At which biaxial strain in the (0001) plane does the volume per atom of LaLuO3 (P3m1) come to 14.72 Å³? The tolerance is 0.02 Å³. Runs are done with PBE in VASP 6.6.1. The available settings are -1.2, 0, +1.2 and +2.4 %. No others can be run.

The search starts at −1.2 %, which gives 14.55 Å³. Stretching a crystal usually gives it more volume. The value so far is too low. So +1.2 % is tried next. It gives 14.87 Å³.

By a straight line through the last two results, the target lies near +0.1 %. 0 % is the closest setting available. It yields 14.71 Å³. This is close enough. The search is complete after three runs.